## On the biaxial strain in the (0001) plane required for a chosen band gap in AlGa3O6 (R3)

The task is to determine the biaxial strain in the (0001) plane that brings the band gap of AlGa3O6 (R3) to 3.0 eV ± 0.1 eV, by calculations with PBEsol in the unnamed plane-wave code. Only the settings -0.8, 0, +0.8 and +1.6 % can be computed.

The first run, at 0 %, gives 3.3 eV. The value is above the target, but the direction of change is not yet known. At -0.8 %, a second run gives 3.4 eV. That step moved away from the target, so the search turns to +0.8 %, on the opposite side. The result is 3.2 eV. The last step went the right way but not far enough. The next run, at +1.6 %, gives 3.0 eV. With the target at 3.0 eV, the result falls within the tolerance. The search therefore stops.